Among 13 crystals that contain gallium, which one reaches an elastic constant C12 of 36 GPa, within 5 GPa? Candidates are calculated one by one with SevenNet-l3i5 in SevenNet.

For each candidate, the formation energy is available from earlier calculations:

```
candidate,structure,formation energy (eV/atom)
GaTlCu2S4,I-4,-0.41
GaHgSbS,R3m,-0.22
Sc4GaN5,I4/mmm,-1.56
GaNi3,Cu3Au type,-0.31
AlGaO3,R-3,-2.41
Ca3Ga,Fm-3m,-0.15
AlGa4InSb6,P3m1,-0.12
Ba2GaSbO6,P4/mmm,-2.13
Lu6AlGaO12,R-3,-3.38
Ga6Sb3As2P,P31m,-0.21
GaIn3N4,P3m1,-0.04
Ga2InAs2P,P3m1,-0.29
YSc2Ga2N5,I-4m2,-1.10
```

For crystals that contain gallium, earlier results suggest that a higher formation energy usually comes with a lower elastic constant C12, so the choice follows that trend.

For Ba2GaSbO6, the first candidate, the calculation gives 78 GPa.

That is too high, so a crystal with a higher formation energy comes next: YSc2Ga2N5, whose formation energy is -1.10 eV/atom. It gives 73 GPa.

Too high. Moving to a higher formation energy, the next candidate is GaHgSbS at -0.22 eV/atom, giving 23 GPa.

The last two results, joined by a straight line, reach the target at a formation energy of about -0.45 eV/atom. So next is GaTlCu2S4, with -0.41 eV/atom, giving 56 GPa.

Since the result is above the target, I picked Ga2InAs2P, with a higher formation energy of -0.29 eV/atom, and got 37 GPa.

With that, the search is over, since this crystal meets the target within tolerance.